At which biaxial strain in the (001) plane does the in-plane stress of Ta2SiGe4Pb (P-42m) reach 0.76 GPa, within 0.08 GPa? This is answered by calculations with PBE in the unnamed plane-wave code. We can perform runs at -2, -1, +1 and +2 %, but at no other settings.

The first run, at -2 %, gives -0.86 GPa. The present result is too low, and more stretching needs more tensile stress. This points to -1 % as the next setting. There the value comes out at -0.42 GPa. A straight line through the last two runs reaches the target at about +1.7 %. The nearest available setting is +2 %, which gives 0.74 GPa. The deviation from the target is now within the tolerance. The search therefore ends after three runs.